The search is for one of 13 crystals of two elements with a minimum direct gap of 7.39 eV, give or take 0.20 eV. Each candidate is calculated in turn with SCAN in GPAW. Earlier calculations already give the formation energy of each candidate, as listed below.

```
candidate     structure  formation energy (eV/atom)
SiC         zinc blende                       -0.31
Li2Se      antifluorite                       -1.42
LiI           rock salt                       -1.49
SnC         zinc blende                        0.78
InP         zinc blende                       -0.35
Li3As          P6_3/mmc                       -0.80
LiBr          rock salt                       -1.84
Na3Sb             Fm-3m                       -0.49
GaAs           wurtzite                       -0.37
Li3Sb          P6_3/mmc                       -0.69
LiCl          rock salt                       -2.10
ScN            P6_3/mmc                       -2.10
GaP         zinc blende                       -0.46
```

Previous results give us a rule of thumb for crystals of two elements. When their formation energy is higher, their minimum direct gap is mostly smaller, and this guides the choice. First up is InP, and its minimum direct gap is 0.99 eV. Since the value falls short, we look for a lower formation energy and choose LiCl, with -2.10 eV/atom. Its result is 7.27 eV. So this is the crystal we set out to find, and it took two runs to get there.